Finding the pressure that gives InCuSn (I4mm) a set lattice parameter c

Using UPET 0.3.1 with PET-OMat-S, we change the pressure for InCuSn (I4mm) until its lattice parameter c lies within 0.01 Å of 12.25 Å. Runs can be done only at 0, 1, 2 and 3 GPa.

At 3 GPa, the first result is 12.12 Å. The value so far is too low. Since pressure usually shortens the lattice parameters, the next setting is 1 GPa, which gives 12.25 Å. At 1 GPa the result, 12.25 Å, is close enough to 12.25 Å. The search took two runs.